This search looked among 15 films with (11-20) faces for one with an ionisation energy of 5.19 eV, within 0.03 eV. Candidates were calculated one after another using PBEsol in PySCF.

Values of the band gap were available from earlier calculations for all candidates. They are collected in the table below.

| candidate | crystal structure | film | band gap (eV) |
|---|---|---|---|
| KSn2AsBr2(11-20) | P-6m2 | 6.3 Å | 0.19 |
| Al2SbP(11-20) | P3m1 | 8.2 Å | 1.20 |
| Pb2TeSe(11-20) | R-3m | 8.9 Å | 0.82 |
| AgInTe2(11-20) | P3m1 | 4.6 Å | 1.68 |
| SnGeSiC(11-20) | R3m | 3.7 Å | 0.79 |
| HgTe(11-20) | wurtzite | 4.6 Å | 2.10 |
| InAlSb2(11-20) | R3m | 9.0 Å | 0.69 |
| SiGePbC(11-20) | P3m1 | 3.8 Å | 0.78 |
| AlGaPN(11-20) | P3m1 | 6.9 Å | 1.50 |
| AlB2Sb2As(11-20) | P3m1 | 3.8 Å | 1.02 |
| YHSe(11-20) | P-6m2 | 7.6 Å | 1.65 |
| InAs(11-20) | wurtzite | 12.9 Å | 0.68 |
| Al2CS(11-20) | R3m | 6.9 Å | 1.05 |
| CdHgSeS(11-20) | R3m | 4.2 Å | 1.64 |
| AlBAs2(11-20) | R3m | 7.4 Å | 0.65 |

Earlier results for films with (11-20) faces showed that those with a larger band gap mostly had a higher ionisation energy. This guided the choice of candidates.

The search started from AlGaPN(11-20), which gave 5.27 eV. Since the value was too high, Al2SbP(11-20) was calculated next, as its band gap of 1.20 eV was smaller. The result was 5.18 eV. With this, the crystal matching 5.19 eV had been found, after two runs.